This search sought the volume per atom giving NbC (rock salt) a pressure of 7 GPa, within 2 GPa. All runs used revPBE with the unnamed plane-wave code. Runs were possible only at 10.648, 10.917, 11.158 and 12.826 Å³.

At 12.826 Å³, the first run gave -26 GPa. The last value came out too low. As a smaller volume means a higher pressure, the appropriate side was clear, and 11.158 Å³ produced 6 GPa. The tolerance was met at this point, and the search for 7 GPa was complete.